### Screening films that contain iodine for a wanted value of the ionisation energy

This experiment searches 10 films that contain iodine for an ionisation energy of 3.3 eV, allowing 0.1 eV either way. Each candidate is calculated separately with PBE, using GPAW.

The following values of band gap come from earlier calculations on the candidates.

| candidate | crystal structure | film | band gap (eV) |
|---|---|---|---|
| SrI2(100) | Pnma | 6.3 Å | 4.00 |
| Na3I2Cl(11-20) | P-3m1 | 6.6 Å | 3.09 |
| AgBiAsI(11-20) | P3m1 | 4.3 Å | 1.19 |
| RbI(001) | – | 8 Å, Rb at the surface | 3.82 |
| CsRbICl(11-20) | R3m | 5.1 Å | 3.75 |
| ScSnSe2I(100) | I-4m2 | 4.5 Å | 1.65 |
| MgHf2IN3(110) | P4/mmm | 4.5 Å | 1.26 |
| Cs6IClO2(11-20) | P-6m2 | 16.2 Å | 1.24 |
| RbNaICl(110) | P4mm | 9.7 Å | 3.85 |
| Ca4TeCI2(010) | C2/m | 4.2 Å | 1.02 |

For films that contain iodine, earlier results suggest that the band gap and the ionisation energy mostly rise together. Candidates with a larger band gap are therefore expected to have a higher ionisation energy.

Candidate 1 is RbNaICl(110), giving 5.7 eV. The value is too high. We move to a smaller band gap and take MgHf2IN3(110) (1.26 eV), which gives 4.8 eV. Since the value is too high, the next crystal should have a smaller band gap. The choice is Ca4TeCI2(010), at 1.02 eV, and it yields 3.3 eV. This value satisfies the tolerance, and the search among the crystals stops with this one.